Finding a wanted formation energy within crystals of three elements

Which of 11 crystals of three elements has a formation energy of -2.23 eV/atom, within 0.08 eV/atom? To answer this, PBE calculations in GPAW were run for one candidate at a time. The mean atomic mass of each candidate was already known and is listed below.

```
candidate  structure  mean atomic mass (u)
Ag3Pd3Sn2       Pmm2                 110.0
LaGaSe3         R-3c                  89.1
GaInSb2          R3m                 107.0
TaAlO4          Pbcn                  45.3
Cr3FeSi4          R3                  40.5
MnRuAs         P-62m                  77.0
Hf3Si3N8        Imm2                  52.3
Mg2ZnO3       Cmc2_1                  27.0
Cd4Se3S           Cm                  89.8
Ti5SnN8         R-3m                  33.6
AlMo6Ge         Pm-3                  84.4
```

Earlier data on crystals of three elements linked a higher mean atomic mass with a higher formation energy in most cases. This relation, limited to crystals of three elements, directed the search.

The first candidate was Hf3Si3N8, with a calculated formation energy of -0.98 eV/atom. Since the value exceeded the target, Ti5SnN8 was chosen for its lower mean atomic mass of 33.6 u. Its result was -0.97 eV/atom. Against expectation, Ti5SnN8 moved the result away from the target, showing that the mean atomic mass did not account for everything. The search continued. Since the value exceeded the target, Mg2ZnO3 was chosen for its lower mean atomic mass of 27.0 u. Its result was -2.22 eV/atom. With this result inside the tolerance, the crystal was identified and no further candidates were examined. The search used three runs.